Out of 14 crystals of three elements, I looked for one with a formation energy of −2.412 eV/atom, within 0.100 eV/atom. Each candidate was calculated in turn using SevenNet-0 in SevenNet. The following table lists the known mean atomic mass of each candidate.

```json
[
  {"candidate": "Ge2OF5 (C2/m)", "mean atomic mass (u)": 32.0},
  {"candidate": "TaWC2 (Imm2)", "mean atomic mass (u)": 97.2},
  {"candidate": "PbZrO3 (Amm2)", "mean atomic mass (u)": 69.3},
  {"candidate": "Ta2NbN3 (P-6)", "mean atomic mass (u)": 82.8},
  {"candidate": "AlGaO3 (Cm)", "mean atomic mass (u)": 28.9},
  {"candidate": "MgTi2O5 (Cmcm)", "mean atomic mass (u)": 25.0},
  {"candidate": "Sc2TeSe2 (I-4m2)", "mean atomic mass (u)": 75.1},
  {"candidate": "Lu3InS4 (Pm-3m)", "mean atomic mass (u)": 96.0},
  {"candidate": "Ga3Sb2P (I-4m2)", "mean atomic mass (u)": 80.6},
  {"candidate": "SrPbF4 (R-3m)", "mean atomic mass (u)": 61.8},
  {"candidate": "MnNiAs (half-Heusler)", "mean atomic mass (u)": 62.9},
  {"candidate": "SiCO4 (F-43m)", "mean atomic mass (u)": 17.3},
  {"candidate": "HgPdO2 (Pmna)", "mean atomic mass (u)": 84.8},
  {"candidate": "CoNiPt (P3m1)", "mean atomic mass (u)": 104.2}
]
```

Among crystals of three elements, previous results show that the formation energy is mostly higher where the mean atomic mass is higher, so the choice was guided by the mean atomic mass.

For the first candidate, MgTi2O5, the formation energy is −3.041 eV/atom. Since the result is too low, I moved to Ge2OF5, whose mean atomic mass is higher at 32.0 u, and this gives −2.138 eV/atom. The last two results give a linear estimate of about 29.9 u for the mean atomic mass. Among those left, AlGaO3 comes nearest at 28.9 u, and its result is −2.458 eV/atom. This lies close enough to the target of −2.412 eV/atom, so the search ended with this crystal after three runs.